I ran LAK in VASP 6.6.1 to find the pressure at which TiSnPb2O6 (P4mm) reaches a lattice parameter c of 8.06 Å. The tolerance was 0.01 Å. The runs are limited to 0, 3, 6 and 12 GPa.

Starting at 0 GPa, I got 8.19 Å. Right now the value is too high. Since pressure usually shortens the lattice parameters, I moved to 6 GPa. The value there is 8.06 Å. This one is within the tolerance. The search is finished.